**Search over biaxial strain in the (0001) plane for a target volume per atom of C (P6_3/mmc)**

We search for the biaxial strain in the (0001) plane that brings the volume per atom of C (P6_3/mmc) to 5.622 Å³ ± 0.010 Å³, using PBE in VASP. Only -0.8, 0, +0.8 and +1.6 % can be used as settings for the runs.

We start at 0 % and obtain 5.718 Å³.

The current value is too high. It is known that stretching a crystal usually gives it more volume. Accordingly, -0.8 % comes next and yields 5.628 Å³.

The value of 5.628 Å³ at -0.8 % is within tolerance, so the search stops after two runs.